# A search over biaxial strain in the (001) plane for a chosen mean nearest-neighbour distance of ZnS (zinc blende)

Calculations with Stillinger-Weber in LAMMPS were used to determine at which biaxial strain in the (001) plane the mean nearest-neighbour distance of ZnS (zinc blende) came to 2.350 Å, within 0.001 Å. Runs could be performed only at -1.5, 0, +1.5 and +3 %.

The first run, at 0 %, gave 2.341 Å. At this stage the result was too low. It is known that stretching a crystal usually moves its atoms apart, so the search moved to +1.5 %. There the value was 2.350 Å. This was within the tolerance, and the search ended there.